### The biaxial strain in its plane at which Al2SeS (single layer) reaches the wanted film height

You wanted to know what biaxial strain in its plane brings the film height of Al2SeS (single layer) to 4.864 Å, give or take 0.007 Å. I ran PBE calculations in GPAW 26.7.0 to find out. We can run at -2, -1, 0, +1 and +2 %, but not at anything in between or beyond those.

The first run, at 0 %, gave 4.829 Å. Since the result is below the target and one run says nothing about the direction, I ran a second calculation at -1 %, which came to 4.866 Å. That falls within the tolerance, so no further runs were needed.